A search for a target mean nearest-neighbour distance of LiInIr4O8 (F-43m) by adjusting the biaxial strain in the (001) plane

The question here is which biaxial strain in the (001) plane brings the mean nearest-neighbour distance of LiInIr4O8 (F-43m) to 2.0725 Å within 0.0004 Å. It is answered with PET-MAD-S 1.6 calculations in UPET. The choice is limited to -2, -1, 0, +1 and +2 %, because runs were possible only at these settings.

The search begins at 0 %, and the result there is 2.0715 Å. Up to this point the value was too low. It is known that stretching a crystal usually moves its atoms apart, so the search moved to +2 % and obtained 2.0736 Å. From a straight line through the last two runs, the target should be reached near +1.0 %. The run at +1 %, the nearest available setting, gives 2.0725 Å. The result lies close enough to 2.0725 Å to count as a match, and the search stopped here.

The complete set of runs, in the order in which they were made, is shown in the table below.

```
strain (%)  mean nearest-neighbour distance (Å)
0                                        2.0715
2                                        2.0736
1                                        2.0725
```